What we want is the pressure at which CsInCl4 (P4_2/nmc) has a band gap of 3.663 eV, give or take 0.020 eV. To find it, we run PBE calculations in ABINIT. These calculations start from structures relaxed earlier with another method, namely PBEsol. The runs available to us cover 0, 2, 4 and 8 GPa, and nothing in between.

First we try 0 GPa, which gives 3.829 eV. Look at where we started: an end of the range, and the value was already too high. Only one direction is left, so we go to 4 GPa, which gives 3.566 eV. A straight line through the last two runs hits the target at about 2.5 GPa. The nearest available setting is 2 GPa, and there we get 3.655 eV. So we are within the tolerance of the target and can stop here.